## Screening crystals that contain titanium by formation energy

The aim is to find, among 13 crystals that contain titanium, one with a formation energy of -1.028 eV/atom, within 0.100 eV/atom. Candidates are calculated one by one with PBEsol in VASP 6.6.1.

The table lists the volume per atom of each candidate, taken from earlier calculations.

| candidate | structure | volume per atom (Å³) |
|---|---|---|
| Ti2Ta2VN5 | I4mm | 9.72 |
| TiTa2V5C4 | P3m1 | 11.65 |
| HfTi2WO8 | Imm2 | 11.13 |
| HfTiC2 | Pmmn | 11.11 |
| TiTa4N5 | P-6m2 | 10.45 |
| Ti2Nb2Co3Ru | Fmmm | 13.83 |
| HfTi2NbSi8 | Amm2 | 14.58 |
| Ti3W | P4/mmm | 16.15 |
| TiW4 | C2/m | 15.61 |
| HfTi2MoO8 | Cmmm | 11.05 |
| ZrTi3Si8 | Pmm2 | 14.54 |
| ZrTi2Pb3O9 | Cmm2 | 13.24 |
| HfTiSe4 | I4_1/amd | 25.10 |

Earlier results for crystals that contain titanium show that those with a larger volume per atom mostly have a higher formation energy. This guides the choice of candidate.

The search starts with TiW4, which gives -0.076 eV/atom. Since the value is too high, HfTi2WO8 is tried next for its smaller volume per atom of 11.13 Å³. It gives -2.918 eV/atom. The last two results, joined by a straight line, reach the target at a volume per atom of about 14.11 Å³. Of those left, Ti2Nb2Co3Ru (13.83 Å³) is closest. It gives -0.262 eV/atom. A straight line through the last two results puts the target at a volume per atom of about 13.05 Å³. ZrTi2Pb3O9 comes nearest among those left, at 13.24 Å³, and gives -2.468 eV/atom. After four runs, no match has been found. The results and the guiding rule place the volume per atom of the wanted crystal between 13.24 Å³ and 13.83 Å³, but no untried candidate lies in that interval. The nearest value came from Ti2Nb2Co3Ru: -0.262 eV/atom.